Target: a band gap of 1.98 eV (tolerance 0.01 eV) for AlAs (zinc blende), adjusted through the pressure. Method: G0W0@PBE, VASP. The calculations used crystal structures that had been relaxed with PBEsol. Within this data set, the setting takes the values 0, 1.5, 3, 4.5 and 6 GPa only.

The first run, at 0 GPa, gives 2.02 eV. A value that is too high at the very end of the range leaves only the settings on one side to be tried, and the search accordingly moved to 1.5 GPa, where the result was 2.00 eV. A straight line through the last two runs reaches the target at about 3.0 GPa. The nearest available setting is 3 GPa, which gives 1.97 eV. This is within the tolerance, and the search ends after three runs.